The task was to find, by calculation with PBEsol in VASP 6.6.1, the strain along [100] under uniaxial stress at which HfTi2WSi4 (Pm) has a density of 7.906 g/cm³ within 0.004 g/cm³. I should say that runs are possible at -0.8, 0, +0.8 and +1.6 % and at nothing in between.

The first setting tried was 0 %, and it gave 7.963 g/cm³.

The value so far is too high. Since stretching a crystal usually lowers its density, the next setting belongs on the side that corrects this, so I tried +1.6 %, which gives 7.907 g/cm³. This result is close enough to 7.906 g/cm³, so no further runs are needed. The search took two runs in total.